Strain along [100] under uniaxial stress needed to reach a target mean nearest-neighbour distance in SnSiO4 (Cmmm)

We look for the strain along [100] under uniaxial stress at which the mean nearest-neighbour distance of SnSiO4 (Cmmm) equals 1.8590 Å, allowing a tolerance of 0.0010 Å. The answer comes from calculations with CHGNet 0.3.0 in the chgnet package. For this question, results exist at -1.6, -0.8, 0, +0.8 and +1.6 % only.

Run one is made at 0 %. It gives 1.8497 Å.

The value so far is too low. Since stretching a crystal usually moves its atoms apart, the next setting to try is +1.6 %, which gives 1.8596 Å.

Since this lies within the tolerance, the search is finished.

Between the calculated points, an interpolation places exactly 1.8590 Å at roughly +1.503 %.